We want the biaxial strain in the plane normal to [111] at which ZrC (rock salt) has a volume per atom of 12.82 Å³, within 0.05 Å³. The calculations for this are done with PBEsol in the unnamed plane-wave code. The available settings are -2.08, 0, +1.25 and +2.5 %, and runs can only be done at these values.

We start at 0 % and get 12.72 Å³. Our result is too low, so we need to move the setting. We know that stretching a crystal usually gives it more volume. That points us to +2.5 %, which gives 13.17 Å³. The target lies between the results at 0 % and +2.5 %, so the next run is at +1.25 %, which lies between them. It gives 12.95 Å³. Between 0 % and +1.25 % there are no other settings to try, and the target of 12.82 Å³ falls between their results. Neither result is within the tolerance, though. The best we have is 0 %, at 12.72 Å³. A straight-line estimate puts the target at about +0.5 %.